### Tuning the transverse strain of ThO2 (Pnma) through the strain along [010] under uniaxial stress

Using VASP and PBEsol, we look for the strain along [010] under uniaxial stress at which the calculated transverse strain of ThO2 (Pnma) equals 0.27 %, allowing a deviation of 0.05 %. Keep in mind that runs are available only at -2, -1, +1 and +2 %, so the answer has to be one of these values.

At +1 %, where we start, the calculation gives -0.26 %. Since the value is too low and a crystal that is stretched in one direction usually shrinks across it, there is no need to test settings on the other side. The next run, at -2 %, produces 0.54 %. The linear estimate based on the last two runs is about -1.0 %. Since -1 % is the nearest setting we have, we run there and find 0.27 %. This result is within the tolerance, which completes the search.